**Finding a suitable formation energy among crystals that contain zirconium**

The aim is to find, among 13 crystals that contain zirconium, a crystal whose formation energy is −0.491 eV/atom to within 0.100 eV/atom. Candidates were calculated one after another using r2SCAN in the unnamed code.

The table below gives, for each candidate, the volume per atom obtained in earlier calculations.

```
candidate    structure  volume per atom (Å³)
ZrSO             P2_13                 15.62
ZrTiC2          P4/mmm                 11.72
ZrTiSi          P4/nmm                 17.61
Zr2Cu           I4/mmm                 19.31
BaSrZr2O6         Cmmm                 14.47
CaZrAg2Pb2       P-62m                 23.80
Zr2TaC2N          P3m1                 12.12
Zr3Ta3Al2C4       P3m1                 14.53
Zr2MoC        P6_3/mmc                 16.38
BaZr2PbO6         Pmm2                 14.79
ZrTiSi2         P2_1/m                 16.29
Zr5TiO6            P-6                 12.43
Zr3HfSi4          Pmmm                 18.10
```

Within crystals that contain zirconium, the volume per atom and the formation energy have mostly risen together in earlier results, those with a larger volume per atom having a higher formation energy. The next candidate is chosen accordingly.

The search begins with Zr2TaC2N, which gives −1.201 eV/atom. To raise the result, a candidate with a larger volume per atom is needed. BaSrZr2O6, at 14.47 Å³, gives −3.577 eV/atom. Against the rule of thumb, BaSrZr2O6 takes the result further from the target. This indicates that the volume per atom does not account for everything, and the search is continued. As the result falls short of the target, the search moves to a larger volume per atom. The next candidate, CaZrAg2Pb2 (23.80 Å³), yields −0.266 eV/atom. As the result exceeds the target, the search moves to a smaller volume per atom. The next candidate, Zr2Cu (19.31 Å³), yields −0.137 eV/atom. Contrary to the rule of thumb, the result for Zr2Cu moved away from the target, so the volume per atom is evidently not the only factor. The search continues. To lower the result, a candidate with a smaller volume per atom is needed. Zr3HfSi4, at 18.10 Å³, gives −0.535 eV/atom. Since the value is within the tolerance, this crystal is identified as the one sought, and no further candidates need to be examined.